Which of 10 crystals that contain cadmium has an elastic constant C12 of 49 GPa, to within 2 GPa? We calculate the elastic constant C12 one candidate at a time with LDA in SIESTA 5.4.2. For each candidate the formation energy is already known from earlier calculations:

```
candidate  structure  formation energy (eV/atom)
MgCdHgS3        P3m1                      -0.871
InCdBiTe         R3m                      -0.083
Li2CdSn      Heusler                      -0.387
ZnCdO2          P3m1                      -1.463
Li2CdSi      Heusler                      -0.209
CdSe        P6_3/mmc                      -0.454
CdPbSe2         R-3m                      -0.538
Li2CdGe      Heusler                      -0.330
ZnCdHgS3        P3m1                      -0.694
MgCd2F6        P-3m1                      -2.918
```

Among crystals that contain cadmium, a higher formation energy has in earlier results mostly gone with a lower elastic constant C12, and we use this to pick the next candidate.

First we calculate MgCdHgS3 and obtain 57 GPa.

The result is above the target. Next is ZnCdHgS3, with a higher formation energy of -0.694 eV/atom, which gives 67 GPa.

With ZnCdHgS3, we moved away from the target, which the rule of thumb did not predict. The formation energy alone does not decide the outcome. The search continues. We need a lower value, so we choose InCdBiTe with its higher formation energy of -0.083 eV/atom. It gives 35 GPa.

A straight line through the last two points reaches the target at a formation energy near -0.350 eV/atom. The best match left is Li2CdGe, with a formation energy of -0.330 eV/atom, which gives 50 GPa.

So this is the crystal that matches the target of 49 GPa, and the search ends.